This record covers a search among 11 crystals that contain selenium for a density of 7.911 g/cm³ within 0.100 g/cm³. The density of each candidate was calculated individually, using PBEsol in the unnamed code.

The candidates and their known mean atomic mass were as follows.

| candidate | mean atomic mass (u) |
|---|---|
| Ge3SnSe2S6 (P1) | 57.24 |
| Zn2Pb2TeSe2S (P3m1) | 107.85 |
| NaYSeS (Cm) | 55.73 |
| Sn4TeSeS2 (Pm) | 93.19 |
| Mg6Se5S (C2/m) | 47.73 |
| FeSe2 (Pnnm) | 71.26 |
| Mg4Cd4Te3SeS4 (Imm2) | 71.05 |
| SnPb4Se5 (I4/mmm) | 134.24 |
| Ba2Fe2H2Se2O (I4/mmm) | 62.48 |
| Sn3Pb3Te2SeS3 (Cm) | 117.34 |
| Zn4Se3S (Pm-3m) | 66.31 |

Among crystals that contain selenium, earlier data showed mean atomic mass and density mostly rising together: a higher mean atomic mass usually meant a higher density. Candidates were picked accordingly.

Sn3Pb3Te2SeS3 was calculated first. Its density came out at 7.081 g/cm³. Since the value fell short of the target, SnPb4Se5 was chosen for its higher mean atomic mass of 134.24 u. The result was 7.973 g/cm³. This crystal matched the requirement, and the search ended after two runs.